For PtS (P4_2/mmc), the pressure is sought at which the minimum direct gap equals 0.917 eV to within 0.010 eV. The calculations employ r2SCAN and were run in GPAW. Calculations can be carried out only at the following settings: 0, 4, 8 and 16 GPa.

The initial run was made at 0 GPa and produced 0.701 eV.

The starting setting was the most extreme one available. Its value fell short of the target. Settings on the far side do not exist, so the search moved the other way. With 4 GPa, the value is 0.776 eV.

A linear estimate from the last two results places the target at about 11.5 GPa. The run was made at 8 GPa, the closest setting available, and yielded 0.836 eV.

A straight line through the last two runs reaches the target at about 13.4 GPa. The nearest available setting is 16 GPa, which gave 0.911 eV.

The search is therefore complete, having required four runs in total.